**Which value of the biaxial strain in the (001) plane gives Al2CuRu (Amm2) the wanted volume per atom**

The aim was a volume per atom of 12.90 Å³ for Al2CuRu (Amm2), within 0.01 Å³, by varying the biaxial strain in the (001) plane. Calculations used PBEsol in VASP. Only -3, -2, -1 and 0 % are available as settings for the runs.

The first run, at 0 %, gives 13.08 Å³.

The current result is too high. Because stretching a crystal usually gives it more volume, the search moved to -1 %, which gave 12.98 Å³.

From a straight line through the last two results, the target lies at about -1.8 %. At -2 %, the closest setting, the value is 12.90 Å³.

This meets the target within the tolerance. The search required three runs.